The question here is at which share of F replaced by H the extinction coefficient at 193 nm of CaF2 (fluorite) reaches 0.42, to within 0.03. We answer it with r2SCAN calculations in VASP 6.6.1. The set of possible runs is fixed: 0, 37.5, 50, 87.5 and 100 %.

The first run, at 100 %, gives 0.70. The first setting tried sits at the edge of the range, and the result was too high. Only settings on one side are left to try. 87.5 % comes next and yields 0.68. That was a move in the right direction, though not far enough, so we go on to 50 %, which gives 0.66. Since the last step fell short of the target while moving the right way, we continue to 37.5 %. The result is 0.43. That is within the tolerance, and the search is complete.